Biaxial strain in the (100) plane as a means to set the mean nearest-neighbour distance of Al2Ga2AsP3 (Pm)

For Al2Ga2AsP3 (Pm), the mean nearest-neighbour distance is to reach 2.3907 Å, within 0.0009 Å. The biaxial strain in the (100) plane needed for this is found with PBE+D3(BJ) calculations in GPAW. The calculations cover only the settings 0, +1.2, +2.4 and +3.6 %.

The first setting is 0 %. It gives 2.3810 Å. The result so far is too low. Since stretching a crystal usually moves its atoms apart, the next setting is +2.4 %. It gives 2.3961 Å. A linear estimate from the last two runs puts the target near +1.5 %. The closest available setting is +1.2 %, which gives 2.3912 Å. The result is close enough to the target. The search took three runs.

Every run described so far appears in the table below, in the order in which it was done.

\begin{tabular}{lr}
\hline
strain (\%) & mean nearest-neighbour distance (Å) \\
\hline
0 & 2.3810 \\
2.4 & 2.3961 \\
1.2 & 2.3912 \\
\hline
\end{tabular}